Task: among 12 crystals that contain tin, find one with a Debye temperature of 186.0 K (tolerance 10.0 K). Method: PET-OMat-S, in UPET, one candidate per run. The mean atomic mass of each candidate is already known:

| candidate | structure | mean atomic mass (u) |
|---|---|---|
| InCu6Sn | Fm-3m | 77 |
| In4Ni5Sn | Cm | 87 |
| Si5GeSnC3 | Cm | 37 |
| SnPb3C2 | C222_1 | 127 |
| GeSn3C2 | P6_3mc | 75 |
| Si5SnN8 | Pm | 27 |
| Ni2Sn | P6_3/mmc | 79 |
| CdNiSn2 | P-3m1 | 102 |
| CsSnCl3 | cubic perovskite | 72 |
| CuAuSn2 | P-31m | 124 |
| CsYSn2O6 | P4/mmm | 56 |
| Sn3N4 | Fd-3m | 59 |

The choice is guided by earlier results for crystals that contain tin, in which those with a higher mean atomic mass mostly have a lower Debye temperature.

For GeSn3C2, the first candidate, the Debye temperature is 291.4 K. Since the last result is too high, the next candidate has a higher mean atomic mass: In4Ni5Sn, at 87 u, giving 226.9 K. Estimate (straight line, last two results): mean atomic mass of 95 u. Remaining candidate closest to it: CdNiSn2, 102 u. Result: 227.8 K. Result for CdNiSn2: further from the target, against expectation from mean atomic mass. The search continues nonetheless. Since the last result is too high, the next candidate has a higher mean atomic mass: CuAuSn2, at 124 u, giving 225.9 K. Too high. Next candidate, higher in mean atomic mass: SnPb3C2 (127 u), with 190.3 K. The result matches the target 186.0 K, so this is the crystal looked for. The search stops after five runs.